Finding the biaxial strain in the (0001) plane at which the volume per atom of LiYPCl (R3m) is 21.856 Å³, within 0.030 Å³, took several PBE+D3(BJ) calculations in VASP 6.6.1, which I describe below. Bear in mind that the calculations can be set up at 0, +0.75, +1.5 and +2.25 % and at no other settings.

To begin with I tried 0 %, which gave 21.236 Å³. The value so far was too low, and since stretching a crystal usually gives it more volume, the next setting had to lie on the side that corrects this. I chose +1.5 %, which gave 21.667 Å³. From a linear estimate based on the last two runs, the target should lie near +2.16 %, so I went to the nearest available setting, +2.25 %, and got 21.876 Å³. Since this lies within the tolerance, the search was complete after three runs.